# Which strain along [100] under uniaxial stress gives Ni3Sn4 (C2/m) the wanted mean nearest-neighbour distance

Problem: at which strain along [100] under uniaxial stress does the mean nearest-neighbour distance of Ni3Sn4 (C2/m) reach 2.6114 Å, within 0.0008 Å? I answer this with SevenNet-l3i5 calculations in SevenNet. For the calculations, I am limited to -3.6, -2.4, -1.2 and 0 %.

I start at -2.4 %, which gives 2.6045 Å. -1.2 % is the next setting I try, because the value is too low and stretching a crystal usually moves its atoms apart. It yields 2.6081 Å.

A straight line through the last two runs reaches the target at about -0.1 %. The nearest available setting is 0 %, which gives 2.6112 Å. I am now within the tolerance of the target and stop after three runs.